The aim is to find which of 11 crystals that contain germanium has an effective electron mass of 0.466 mₑ, within 0.020 mₑ. The effective electron mass is calculated for one candidate at a time with vdW-DF-C09 in SIESTA.

The table below lists the band gap of each candidate as obtained in earlier calculations.

```
candidate           band gap (eV)
Mg2GeO4 (spinel)             2.89
Zr2GeO6 (C222)               4.44
Ge4Se3S (Pm)                 0.58
Ge3Sn3N8 (R3)                0.81
GeSnS2 (P1)                  0.67
MgZnGeO4 (Imma)              1.78
ZnAg2GeTe2Se2 (P1)           0.41
TiGe4SnO12 (C2)              2.63
Sr4Ca4Ge3Sn (Pm)             0.38
TiGe2O6 (C2/c)               3.05
Ge5SnN8 (Pm)                 1.20
```

Among crystals that contain germanium, earlier calculations indicate that those with a larger band gap generally also have a larger effective electron mass, and the selection was made on this basis.

The first calculation, for Ge4Se3S, yields an effective electron mass of 0.199 mₑ. Since the result is too low, MgZnGeO4 is chosen next for its larger band gap of 1.78 eV. Its calculated value is 0.260 mₑ. The result lies below the target, so TiGe4SnO12, whose band gap is larger at 2.63 eV, is calculated next. It yields 0.453 mₑ. This crystal is therefore the one sought.